Among 14 crystals of space group R3m, which has a mean nearest-neighbour distance of 2.3723 Å, within 0.0300 Å? To find out, we calculated the mean nearest-neighbour distance of one candidate at a time with PET-OMat-S in UPET 0.3.1. We list below the mean atomic mass of all candidates, which is known beforehand.

```
candidate,mean atomic mass (u)
Al5NiRu,42
AlInSbN,69
EuCO3,42
Al2Ga2InN5,38
TiAl2Co,40
BaNiIr2,145
MgHgAsBr,95
AlIn4Sb2N3,77
NbVSiC,46
MgZnTe2,86
Ga2AsP,61
Ga5Sb2As2P,77
Ga3InBSb5,94
MgCd4SeS4,68
```

Earlier results for crystals of space group R3m show that those with a higher mean atomic mass mostly have a larger mean nearest-neighbour distance. We use this to guide the choice of candidates. The search begins with Ga3InBSb5. Its mean nearest-neighbour distance is 2.5934 Å. This is too high, so the next candidate should have a lower mean atomic mass. We chose AlIn4Sb2N3, with a mean atomic mass of 77 u, which gives 2.3654 Å. This crystal satisfies the target of 2.3723 Å, which ends the search.